Among 10 crystals that contain silver, we want one whose formation energy is -2.435 eV/atom, within 0.060 eV/atom. The formation energy comes from HSE06 calculations in VASP 6.6.1, one crystal at a time.

Below is the mean atomic mass of each candidate. These values are already known.

| candidate | mean atomic mass (u) |
|---|---|
| AlGaAg2S4 (I-42m) | 55.09 |
| MgZnGaAgS4 (I-4) | 49.44 |
| GaAgTe2 (I-42d) | 108.20 |
| ZnAg2GeSe2S2 (Fmm2) | 71.98 |
| VAgO3 (R-3) | 41.36 |
| AgBF4 (Cmcm) | 32.45 |
| AlAgO2 (I-42d) | 41.71 |
| AlAgSeS (I2_12_12_1) | 61.47 |
| AlAgTe2 (I-42d) | 97.51 |
| GaAgHg2S4 (I-42m) | 88.38 |

Earlier results for crystals that contain silver show a pattern. Those with a higher mean atomic mass mostly have a higher formation energy. This guides our choice.

1. First we calculate AlAgTe2. Its formation energy is -0.499 eV/atom.
2. Too high. We move to a lower mean atomic mass and choose AgBF4, whose mean atomic mass is 32.45 u. The result is -2.470 eV/atom.

So this crystal is the one we wanted. We stop.